Search over share of Al replaced by Pb for Al4As3P (Pmm2). Goal: distance to the site's neighbours = 2.4598 Å within 0.0200 Å. Runs: PBEsol, VASP. Runs are available only at 0, 6.25, 12.5 and 25 %.

First run at 6.25 % gives 2.7385 Å. Too high. One run does not show the direction, so a second run at 12.5 %: 2.7512 Å.

Wrong direction. Next at 0 %, on the other side: 2.4509 Å. The result is close enough to 2.4598 Å. Search ends.